Adjusting biaxial strain in the (11-20) plane to reach a target volume per atom for ZnTe (wurtzite)

We sought the biaxial strain in the (11-20) plane at which the volume per atom of ZnTe (wurtzite) reaches 29.0 Å³, within 0.1 Å³, using r2SCAN calculations in the unnamed code. Runs are available at 0, +1, +2 and +3 % and at no other settings.

The first run, at 0 %, gives 28.6 Å³. Given that stretching a crystal usually gives it more volume, and that the value found so far is too low, the search continues at +2 %. The result there is 29.4 Å³.

The last two values, joined by a straight line, point to about +1.0 %. Since +1 % is the closest available setting, it was used next and gives 29.0 Å³. With the target of 29.0 Å³ now matched within the tolerance, the search ends after three runs.

The table below lists all the calculations described above in the order in which they were carried out.

| strain (%) | volume per atom (Å³) |
|---|---|
| 0 | 28.6 |
| 2 | 29.4 |
| 1 | 29.0 |